This entry follows a search through 12 crystals of space group P-3m1 for a mean nearest-neighbour distance of 2.128 Å, within 0.030 Å. Each candidate is calculated in turn with PBE, using VASP. The table below gives the known mean atomic mass of each candidate.

| candidate | mean atomic mass (u) |
|---|---|
| LaScF6 | 37.23 |
| Ba2MgBr6 | 86.49 |
| Nb4BPO2 | 55.68 |
| Li2AgF3 | 29.79 |
| Hf2InS3 | 94.66 |
| Nb2BiAsS4 | 74.74 |
| SrCd2As2 | 92.46 |
| Mg3Sb2 | 63.29 |
| Nb4Cr2C3 | 56.85 |
| SrZn2P2 | 56.07 |
| Cu2Ru3 | 86.06 |
| ZrTi2C3 | 37.17 |

Earlier results for crystals of space group P-3m1 show that those with a higher mean atomic mass mostly have a larger mean nearest-neighbour distance. This helps decide which candidate to try next. A first calculation for Ba2MgBr6 gives a mean nearest-neighbour distance of 3.036 Å. That is too high, so next comes a crystal with a lower mean atomic mass: ZrTi2C3, at 37.17 u. It gives 2.219 Å. A linear estimate from the last two results points to a mean atomic mass of about 31.68 u. The closest remaining candidate is Li2AgF3, at 29.79 u, and it gives 2.124 Å. This crystal is the one we were after, and the search ends.